Which of 13 crystals of space group R3m that contain oxygen has a volume per atom of 15.131 Å³, within 0.200 Å³? To answer this, the volume per atom is computed with PBEsol, using VASP 6.6.1, for one candidate at a time.

The table lists each candidate together with its mean atomic mass, which is already known.

```
candidate	mean atomic mass (u)
YAgSO	61.21
Ga2Cd3O6	52.06
LiMn3Zn2O8	30.75
Ba2SrTiMoO8	48.78
ZnAlAuO4	50.48
Sr3VMnO8	38.21
MgCdCo2O4	39.82
Zr2SnPbO6	60.44
Al2O3	20.39
ZrHf2V2O10	47.34
CdGeCO	53.26
MgZn3O4	35.56
ZnO	40.69
```

Earlier results for crystals of space group R3m that contain oxygen show that those with a higher mean atomic mass mostly have a larger volume per atom. This guides the choice of candidates.

The first calculation is made for LiMn3Zn2O8 and yields 9.885 Å³. This is too low, so the next candidate should have a higher mean atomic mass: CdGeCO, with 53.26 u. It gives 15.030 Å³. This crystal meets the target of 15.131 Å³ within the tolerance, and the search ends after two runs.